### Which of the crystals that contain scandium has the required density?

We are given 13 crystals that contain scandium and wish to find one whose density lies within 0.20 g/cm³ of 3.13 g/cm³. The density is computed for a single candidate at a time, with PET-OMat-S in UPET.

We start from the following table, which gives the known mean atomic mass of each candidate.

```
candidate     structure  mean atomic mass (u)
LuScMn4O8          C2/m                    41
Sc3GaN4              Cm                    33
Sc4Ga2PtIr         R-3m                    88
ScGaO3           I4/mcm                    33
ScTaFe3Pt3        P-4m2                   122
LaYSc2O6         P4/mmm                    41
ScAl2InN4           I-4                    34
LaScH4             R-3m                    31
Sc4In3N7             Cm                    44
YSc2B3N6             C2                    25
ScBi          rock salt                   127
Sc2Al2GaInN6         Cm                    34
Ca2ScTaO6          I4/m                    40
```

Previous results for crystals that contain scandium suggest that a higher mean atomic mass generally accompanies a higher density. The choice of candidate is guided by this.

The search opens with Sc4In3N7, which gives 6.06 g/cm³. Too high, so a lower mean atomic mass is wanted. We take YSc2B3N6 (25 u), which yields 3.06 g/cm³. The answer is YSc2B3N6, which gives 3.06 g/cm³. This took two runs.